Screening of films that contain oxygen for a given ionisation energy

Among 10 films that contain oxygen, we searched for one with an ionisation energy of 7.456 eV to within 0.070 eV. Each candidate was calculated in turn with r2SCAN as implemented in the unnamed code.

The mean nearest-neighbour distance of each candidate is known from earlier calculations and is listed below.

| candidate | crystal structure | film | mean nearest-neighbour distance (Å) |
|---|---|---|---|
| SrSnO3(001) | Pnma | 8.6 Å | 2.11 |
| Mg2ZnCdO4(11-20) | P3m1 | 8.3 Å | 1.95 |
| SiO2(10-11) | – | 14 Å, O at the surface | 1.59 |
| ThZrTiO6(010) | Cm | 5.8 Å | 1.95 |
| SnO2(101) | rutile | 10.7 Å | 2.02 |
| AmRbO2F2(11-20) | R-3m | 4.2 Å | 2.15 |
| Li3AlGa2O6(010) | Cm | 9.2 Å | 1.78 |
| RbReO4(001) | I4_1/a | 13.0 Å | 1.93 |
| Si6SeO11(10-11) | – | 14 Å, Se at the surface | 1.66 |
| Si6SO11(10-11) | – | 14 Å, S at the surface | 1.63 |

Among films that contain oxygen, a larger mean nearest-neighbour distance mostly goes with a lower ionisation energy, according to earlier results. We use this to guide the search.

We started with RbReO4(001), which gave 7.824 eV. With the result above the target, we turned to SnO2(101), whose mean nearest-neighbour distance of 2.02 Å is larger. It yielded 7.503 eV. It is therefore the crystal that was looked for. The search required two runs.